**Locating the biaxial strain in the (0001) plane at which YGa3O6 (R3) attains a target volume per atom**

The aim is to find the biaxial strain in the (0001) plane at which the volume per atom of YGa3O6 (R3) reaches 10.836 Å³, within 0.020 Å³. This is determined by a series of MACE-MPA-0 calculations in MACE. Calculations are available only at the following settings: -3, -2, -1 and 0 %.

A first calculation is made at 0 % and returns 11.090 Å³. So far the value is too high. It is known that stretching a crystal usually gives it more volume. The search therefore moves to −2 %, and the result is 10.827 Å³.

The result lies within the tolerance, so the search is concluded. Interpolating between the calculated points, the setting for exactly 10.836 Å³ is estimated at about −1.93 %.